At which biaxial strain in the (001) plane does the mean nearest-neighbour distance of In4Ni (Ccce) come to 2.705 Å, within 0.002 Å? Calculations with PBE in VASP are used to answer this. Calculations are available only at the following settings: -1, 0, +1 and +2 %.

Starting at +2 %, the result is 2.727 Å.
As the result to date is too high, and because stretching a crystal usually moves its atoms apart, the search moves to +1 %. This gives 2.716 Å.
A linear estimate based on the last two runs gives about 0.0 %. Taking the nearest available setting, 0 %, the result is 2.704 Å.
At 0 %, with 2.704 Å, the target of 2.705 Å is met after three runs.